### Search over biaxial strain in the (001) plane for a target volume per atom in InP (zinc blende)

The search described below seeks the biaxial strain in the (001) plane at which InP (zinc blende) has a volume per atom of 25.57 Å³, within 0.02 Å³, with every run done with PET-MAD-S 1.6 in UPET 0.3.1. Runs are available at -0.75, 0, +0.75 and +1.5 % and at no other settings, which means the setting in question can only be one of these.

The search begins at 0 %, where the result is 25.72 Å³.

It is known that stretching a crystal usually gives it more volume. With the current value too high, this pointed the search toward −0.75 %, and the run there gave 25.56 Å³.

That is close enough to 25.57 Å³ to fall within the tolerance, and no further runs were needed.